For Mg2SiGeO6 (R3), the aim was to find the biaxial strain in the (0001) plane at which the band gap reaches 4.57 eV, to within 0.02 eV. The calculations were made with LDA in VASP. Runs are possible only at the following settings: 0, +0.5, +1 and +1.5 %.

The starting point was 0 %, where the result was 4.94 eV. With the extreme setting of the first run giving too high a result, every remaining candidate lay on a single side of it. Of these, +1 % was tried next, and the calculation returned 4.69 eV.

A linear estimate from the last two runs places the target at about +1.48 %. I ran the nearest available setting, +1.5 %, and obtained 4.56 eV. With this result the target is met within the tolerance, after three runs.